CsCu2Br3 (Cmcm): pressure needed for a given electronic permittivity

Goal: find the pressure at which the electronic permittivity of CsCu2Br3 (Cmcm) reaches 4.25, within 0.03. Calculated with PBEsol in VASP. The available settings are 0, 1, 2 and 3 GPa. Nothing in between can be run.

At 2 GPa the value is 4.41. Too high. One run does not show which way to go. Second run at 3 GPa: 4.56. By a straight line through the last two points, the target lies at about 0.9 GPa. The run at 1 GPa, the closest setting available, gives 4.25. The result is within the tolerance. The search is finished after three runs.

The runs above, listed in order:

| pressure (GPa) | electronic relative permittivity |
|---|---|
| 2 | 4.41 |
| 3 | 4.56 |
| 1 | 4.25 |